In this part I wanted to find out which of 15 crystals that contain silicon has an effective hole mass of 1.31 mₑ, within 0.05 mₑ. I calculated the effective hole mass for one candidate at a time with TPSS in VASP.

From earlier calculations, I already knew the band gap of each candidate. These values are listed here:

```
candidate         band gap (eV)
Si4GePbN8 (R3m)           0.943
TiSiC2 (P3m1)             0.994
Ga2Si2O7 (C2/m)           3.760
SiSn3C4 (P-43m)           1.515
SiC (R3m)                 1.925
TiSiO4 (Cmmm)             1.087
SnSiO4 (P2_1/c)           2.154
HfSi4GeN8 (R3m)           1.579
SiGe2SnO8 (Imm2)          1.628
Zr3Si3N8 (R3)             2.513
Si2GeN4 (R3m)             2.684
LuYSi2O7 (C2)             5.062
TiSi2C3 (P6_3mc)          1.085
HfSiC2 (P3m1)             1.182
Hf3Si3N8 (R3)             2.822
```

For crystals that contain silicon, earlier results suggest that the effective hole mass is mostly larger when the band gap is larger. I used this rule to pick candidates.

1. My first calculation was for Hf3Si3N8, with a result of 1.58 mₑ.
2. The value was too high. I therefore picked SnSiO4, with a smaller band gap of 2.154 eV, and got 1.43 mₑ.
3. From a linear estimate based on the last two results, the target should lie near a band gap of 1.620 eV. The closest remaining candidate was SiGe2SnO8, at 1.628 eV, which gave 1.33 mₑ.

I took this crystal as the answer, having made three runs.